The band gap of crystals of four elements and how to select by it

The task is to pick from 12 crystals of four elements the one whose band gap comes within 0.20 eV of 6.72 eV. Calculations with PBE0 in VASP are run for one candidate at a time. Before these calculations, the structures were relaxed with PBE+D3(BJ), a different method.

Before any calculation, the mean atomic mass of all candidates is known. It is listed below.

```
candidate           mean atomic mass (u)
YAgI2F2 (R3m)                         81
ZrGePb2O6 (Pmm2)                      67
NaGa2AgBr8 (Amm2)                     76
ScH4NF4 (I4/mcm)                      14
Hf2TiSe3S3 (P3m1)                     82
InH4NF4 (I4/mcm)                      21
LiAuICl (Pmm2)                        92
La3Sc2GaTe9 (P31m)                   115
Mg2CdHgI8 (Pm)                       115
SbI3ClF7 (P1)                         56
Ga3InTeSe3 (P3m1)                     86
Al4Te2SeS (P3m1)                      59
```

For crystals of four elements, earlier results indicate that mean atomic mass and band gap mostly run against each other. A higher mean atomic mass tends to mean a smaller value of band gap, and we let this steer the search.

We start with La3Sc2GaTe9, for which the calculation gives 1.93 eV.

We are below the target and therefore move to a lower mean atomic mass. For SbI3ClF7, at 56 u, we find 3.56 eV.

This is too low, so we turn to a crystal with a lower mean atomic mass: ScH4NF4, whose mean atomic mass is 14 u. It gives 8.89 eV.

A linear estimate from the last two points places the target at a mean atomic mass of roughly 31 u. We therefore take InH4NF4 (21 u), the nearest of those left, and obtain 6.75 eV.

We have therefore found the crystal we were looking for, after four runs in total.